# Finding the strain along [1-100] under uniaxial stress that gives YSc3Ga3In2N9 (P31m) a chosen volume per atom

At which strain along [1-100] under uniaxial stress does the volume per atom of YSc3Ga3In2N9 (P31m) reach 11.137 Å³, within 0.006 Å³? We answer this with calculations using PBEsol in VASP. For this question, the set of allowed settings is fixed: -3, -2, -1 and 0 %.

At 0 %, the first run gives 11.237 Å³. At this point the result is too high. It is known that stretching a crystal usually gives it more volume. Applying this, the next setting is −1 %, and the run gives 11.193 Å³.

A linear estimate from the last two runs puts the target near −2.3 %. We use the closest available setting, −2 %. It gives 11.152 Å³. The last step went the right way but not far enough. The next run is further on, at −3 %. It gives 11.124 Å³. The target of 11.137 Å³ lies between the results of −3 % and −2 %. These two settings are neighbours, so there is nothing left to try between them, and neither result is within the tolerance. The closer result belongs to −3 %, at 11.124 Å³. By linear interpolation, the target would be reached at about −2.5 %.